# Effect of share of Sb replaced by As on the density of AlGa3Sb4 (Amm2)

Calculations with PBEsol in GPAW 26.7.0 locate the share of Sb replaced by As that brings the density of AlGa3Sb4 (Amm2) to 4.950 g/cm³, within 0.020 g/cm³. Values exist only at 0, 25, 50, 75 and 100 %, with no intermediate settings.

A first calculation at 0 % yields 5.233 g/cm³. With the first run at the end of the range already too high, the remaining candidates lie on one side. Of these, 50 % comes next and gives 5.069 g/cm³.

A straight line through the last two runs reaches the target at about 86 %, and the nearest available setting, 75 %, gives 4.942 g/cm³. This meets the target within the tolerance and concludes the search.